The question is at which share of Se replaced by Br the density of states near the Fermi level of Pt2Se3S (P3m1) comes to 0.319 states/eV per atom to within 0.003 states/eV per atom. It is answered by calculations with rev-vdW-DF2 in VASP 6.6.1. The protocol allows calculations at 0, 3.7, 8.33 and 16.67 % and at no intermediate or further settings.

Run 1, at 16.67 %, gives 0.378 states/eV per atom. The first run used an end setting of the range and its result was too high, so only settings on one side remain. The next is 8.33 %, which gives 0.329 states/eV per atom. The change was in the right sense but too small. A run further along, at 3.7 %, yields 0.312 states/eV per atom. At this point the search stops without success. The results for the adjacent settings 3.7 % and 8.33 % lie on either side of the target of 0.319 states/eV per atom, but neither is within the tolerance. Setting 3.7 % is the closer, with 0.312 states/eV per atom. Drawing a straight line between the two results gives about 5.6 % for the target.